# Finding a crystal with a chosen minimum direct gap among crystals of space group R3m

We search 11 crystals of space group R3m for a minimum direct gap of 2.58 eV, allowing 0.10 eV either way. One candidate at a time, the minimum direct gap is calculated with r2SCAN in Quantum ESPRESSO. The atomic positions and cell shapes were relaxed in advance, using PBE. The following table gives the known mean atomic mass for every candidate.

```
candidate   mean atomic mass (u)
K2TaNbO6                   44.80
Mg2Zn2HgO5                 46.00
Cu3AuSO                    72.61
SrTiO3                     36.70
NaCu3SO                    43.61
BaTiO3                     46.64
RbClO3                     33.78
ZnS                        48.72
KIO3                       42.80
KBrO3                      33.40
Y2ZnO4                     43.88
```

When choosing among crystals of space group R3m, it helps that a higher mean atomic mass has mostly gone with a smaller minimum direct gap in earlier results for such crystals. We let this guide the search.

Starting with Y2ZnO4, we find a minimum direct gap of 2.74 eV.

We are too high, which points to a crystal with a higher mean atomic mass. With 44.80 u, K2TaNbO6 fits, and it gives 2.57 eV.

So this crystal is the one we were searching for, and we can stop here.